The aim of this part of the work was to locate the pressure for which the band gap of ZnS (zinc blende) equals 4.20 eV within a tolerance of 0.03 eV. The calculations were carried out with GLLB-SC in GPAW 26.7.0. The structures entering the calculations were taken from an earlier relaxation with PBEsol. Since runs are possible only at 0, 3, 6, 9 and 12 GPa, the answer is restricted to these values.

At 0 GPa, the initial run gives 3.77 eV. The opening run used an extreme setting and fell short of the target. This left settings on only one side to test, so 3 GPa was tried next and yielded 3.97 eV.

A straight line through the last two results reaches the target at about 6.4 GPa. The nearest available setting is 6 GPa, which gives 4.14 eV. The direction of the last step was correct, but its size was insufficient. A run further along, at 9 GPa, gives 4.30 eV. Between the neighbouring settings 6 GPa and 9 GPa the result passes the target of 4.20 eV, yet neither setting gives a value within the tolerance, so the search concluded without a match. The nearer result belongs to 6 GPa (4.14 eV), and interpolating linearly suggests the target would be met at about 7.1 GPa.